Searching among single layers for a chosen electron affinity

Calculations with PBE+D3 in VASP, made one candidate at a time, are used to find which of 10 single layers reaches an electron affinity of 4.14 eV, within 0.04 eV. Previous calculations supply the mean nearest-neighbour distance of all the candidates, gathered in the table below.

\begin{tabular}{lr}
\hline
candidate & mean nearest-neighbour distance (Å) \\
\hline
P & 2.2182 \\
ZnAl2S4 & 2.2592 \\
CdBr2 & 2.8098 \\
BiSbTe3 & 3.0690 \\
CuTe2Br & 2.5095 \\
CdF2 & 2.2862 \\
Bi2Se3 & 2.9114 \\
Bi2Te3 & 3.1096 \\
Cu2Te4BrCl & 2.4559 \\
CuTe2Cl & 2.4399 \\
\hline
\end{tabular}

Looking at earlier results for single layers, a larger mean nearest-neighbour distance generally comes with a larger electron affinity. This trend, limited to single layers, shapes the search. Beginning with Bi2Se3, we obtain an electron affinity of 5.07 eV. To bring the value down, the next choice has a smaller mean nearest-neighbour distance: P, at 2.2182 Å, giving 4.15 eV. P meets the target with 4.15 eV, after two runs.